I wanted to find the strain along [100] under uniaxial stress at which the transverse strain of AlIn3Sb2P2 (Amm2) reaches −0.283 %, within 0.060 %, using PET-OMAD-S calculations in UPET. In this setup, runs are possible only at -2, -1, +1 and +2 %.

I started at −2 % and obtained 0.584 %. So far the result is too high. It is known that a crystal that is stretched in one direction usually shrinks across it. On that basis I continued with −1 %, which gave 0.281 %. A straight line through the last two runs reaches the target at about +0.9 %. The nearest available setting is +1 %, which gave −0.299 %. The result lies within the tolerance of the target, so no further runs are needed.